**Finding the biaxial strain in the (100) plane that gives BaCl2 (Pnma) a chosen volume per atom**

At what biaxial strain in the (100) plane does the volume per atom of BaCl2 (Pnma) reach 28.723 Å³, to within 0.040 Å³? We answer this with calculations using PBEsol in CP2K 2026.2. The choice is restricted to -2.25, -1.5, -0.75 and 0 %, since these are the only settings at which a run can be made.

The search opens with a run at 0 %, which gives 29.288 Å³.

So far the value is too high. Physics gives a clear hint here: stretching a crystal usually gives it more volume. Following that hint, we move to -0.75 % and obtain 29.067 Å³.

The last two points, joined by a straight line, reach the target at about -1.92 %. At -2.25 %, the nearest setting, the result is 28.631 Å³.

Since -2.25 % and -0.75 % bracket the target, the next run is at -1.5 %, between the two. The result is 28.848 Å³.

Linear interpolation between -2.25 % and -1.5 % suggests the target of 28.723 Å³ would be reached at about -1.93 %, but that is not one of the available settings. Neither -2.25 % nor -1.5 % lands within the tolerance. The closer one is -2.25 %, which gives 28.631 Å³.

Here are all the runs from this section, arranged in the order in which they were performed.

| strain (%) | volume per atom (Å³) |
|---|---|
| 0 | 29.288 |
| -0.75 | 29.067 |
| -2.25 | 28.631 |
| -1.5 | 28.848 |